**Volume per atom of CaMg2Bi2 (P-3m1) as a function of pressure**

The aim here is to find the pressure at which CaMg2Bi2 (P-3m1) has a volume per atom of 28.8 Å³, within 0.1 Å³. The volume per atom was calculated with PBEsol in VASP. Only the settings 0, 1, 2 and 4 GPa are accessible in these calculations.

The search begins at 0 GPa, with a result of 29.5 Å³. At this point the value is too high. It is known that pressure lowers the volume per atom. Following this, we chose 1 GPa, which gives 28.8 Å³. The result falls within the tolerance, which completes the search after two runs.